We want to find the biaxial strain in the (110) plane at which the density of Hf4Co7Ge6 (Im-3m) reaches 10.791 g/cm³, within 0.040 g/cm³. We answer this with calculations using PBEsol in the unnamed code. Only the following settings are possible for the runs: -2.4, -1.2, 0, +1.2 and +2.4 %.

At 0 %, the first run gives 11.161 g/cm³. The result was too high, so the setting had to change. From physics, stretching a crystal usually lowers its density. This points to +2.4 %, which gave 10.793 g/cm³. This is within the tolerance, and the search is finished.